I want the bulk modulus of Si (diamond) to come to 98 GPa, within 1 GPa, and I search for the share of Si replaced by Ge that achieves this with Tersoff calculations in LAMMPS 22 Jul 2025. Runs are available at 0, 37.5, 62.5, 75 and 100 % and at no other setting.

At 75 %, the first result is 81 GPa. This is too low, and one run does not tell me which way to go. So I make a second run at 100 %, which gives 76 GPa. Wrong direction. I therefore try 37.5 % on the opposite side, which gives 89 GPa. The last step went the right way but not far enough, so I go further, to 0 %. This gives 98 GPa. This is within the tolerance of the target, so I stop here after four runs.